Finding the biaxial strain in the (001) plane that gives V2ZnCdO7 (C2) a chosen band gap

Which biaxial strain in the (001) plane gives V2ZnCdO7 (C2) a band gap of 2.591 eV within 0.008 eV? Runs with PBE+U in SIESTA answer this. Geometries come from a relaxation with LDA. Calculations can be run at 0, +0.75, +1.5 and +2.25 % and at no other settings.

At 0 % the value is 2.568 eV. With the value from the extreme setting too low, the search moves inward to +0.75 %, which gives 2.607 eV. Neither 0 % nor +0.75 %, the two settings whose results enclose 2.591 eV, is within tolerance. +0.75 % is closer, giving 2.607 eV. A straight line between them places the target at approximately +0.44 %.